At what biaxial strain in the (0001) plane does the mean nearest-neighbour distance of W2Mo2Se5S3 (P3m1) come to 2.479 Å, within 0.001 Å? Calculations with PET-OMat-S+D3(BJ) in UPET 0.3.1 provide the answer. Only a fixed set of settings could be run, namely -1.5, -0.75, 0, +0.75 and +1.5 %.

I began at 0 %, which gave 2.469 Å. The last result was too low, and because stretching a crystal usually moves its atoms apart, the following run used +1.5 %. It returned 2.479 Å. This is within the tolerance, so the search ended there after two runs.